### Crystals of space group P6_3mc that contain carbon with a specified lattice parameter a

Among 12 crystals of space group P6_3mc that contain carbon, a crystal is sought whose lattice parameter a is 3.119 Å ± 0.020 Å. Candidates are calculated one by one with PBE in SIESTA.

The mean atomic mass of each candidate is already known and is listed below.

```
candidate  mean atomic mass (u)
Si3GeC2                   30.15
MoC                       53.98
TiSiC2                    24.99
HfC                       95.25
HfSiC2                    57.65
SnC                       65.36
ZrSiC2                    35.83
TaSiC2                    58.26
NbSiC2                    36.25
Ti2AlMoC2                 40.45
SiC                       20.05
Si2GeC3                   27.47
```

For crystals of space group P6_3mc that contain carbon, earlier results indicate that the lattice parameter a is mostly larger where the mean atomic mass is higher. The search uses this as a guide.

Starting with Si3GeC2, the calculated lattice parameter a is 3.276 Å. Since the value lies above the target, SiC is chosen for its lower mean atomic mass of 20.05 u. It yields 3.109 Å. This crystal is the one sought, and the search ends after two runs.